This memo covers a search through 12 crystals of space group Cmmm for a longitudinal speed of sound of 7.84 km/s, with a tolerance of 0.10 km/s. I run PBEsol calculations in VASP on one candidate at a time. The candidates and their volumes per atom, taken from earlier calculations, are listed below.

| candidate | volume per atom (Å³) |
|---|---|
| HfSiO4 | 10.100 |
| Sc3AlN4 | 10.533 |
| Si2GeSnO8 | 9.282 |
| TiSnO4 | 11.292 |
| YSc2InN4 | 12.364 |
| Al3CuRu2 | 13.055 |
| ZrHfO4 | 12.535 |
| HfSnO4 | 12.307 |
| Mg3ZnO4 | 9.435 |
| ZrTi2C | 15.436 |
| Y3HfN4 | 13.356 |
| TaAl | 16.367 |

Earlier results for crystals of space group Cmmm show that those with a larger volume per atom mostly have a lower longitudinal speed of sound. This relation guides the choice among the candidates.

I began with TaAl. Its longitudinal speed of sound comes out as 4.99 km/s. Since the result is below the target, I picked a crystal with a smaller volume per atom: TiSnO4, at 11.292 Å³. It gives 7.77 km/s. That is within tolerance of the target, so this is the crystal the search was for.